Adjusting the pressure to reach a target mean nearest-neighbour distance in GaIn3Te2S2 (F222)

Here it is shown how the pressure can be found at which the mean nearest-neighbour distance of GaIn3Te2S2 (F222) equals 2.7468 Å to within 0.0040 Å. Each run is a calculation with r2SCAN in GPAW. For this question, the settings at which runs can be carried out are 0, 1.5, 3, 4.5 and 6 GPa, and no others.

A value of 2.8095 Å is found in the first run, which is made at 0 GPa.
A value that is too high has been obtained. As pressure usually brings the atoms closer together, the next run is made at 3 GPa. This run yields 2.7662 Å.
By a linear estimate through the last two points, about 4.3 GPa would be needed. The run is therefore made at 4.5 GPa, the nearest available setting, and gives 2.7467 Å.
The result is close enough to the target, 2.7468 Å, and no further runs are needed. In total, three runs were made.